Goal: the pressure where HfC (rock salt)'s mean nearest-neighbour distance comes to 2.304 Å, within 0.002 Å. Calculations are done with r2SCAN in the unnamed code. We can run the calculation at 0, 4, 8 and 16 GPa only.

Start at 0 GPa. The result is 2.320 Å. The result is too high. Recall that pressure usually brings the atoms closer together. We therefore try 4 GPa and get 2.308 Å. This moved toward the target, but not far enough. The next run is at 16 GPa. It gives 2.276 Å. The target is between the values at 4 GPa and 16 GPa. We try 8 GPa and get 2.297 Å. The search ends without a match. 2.304 Å falls between the results of the neighbouring settings 4 GPa and 8 GPa, but neither is within the tolerance. The closest is 4 GPa, at 2.308 Å. Interpolating in a straight line gives about 5.5 GPa.